Our target is a lattice parameter a of 3.7634 Å for CaCuO2 (P4/mmm), within 0.0050 Å, and the setting to vary is the pressure. Each run is a PBEsol calculation in the unnamed plane-wave code. Only certain settings are open to the calculations here, namely 0, 5, 10 and 20 GPa.

We begin at 0 GPa, which yields 3.8169 Å. So far the value is too high. Since pressure usually shortens the lattice parameters, the next setting to try is 10 GPa, which gives 3.7611 Å. This falls within the tolerance of the target, and the search ends after two runs. An interpolation between the runs places the exact value of 3.7634 Å at about 9.59 GPa.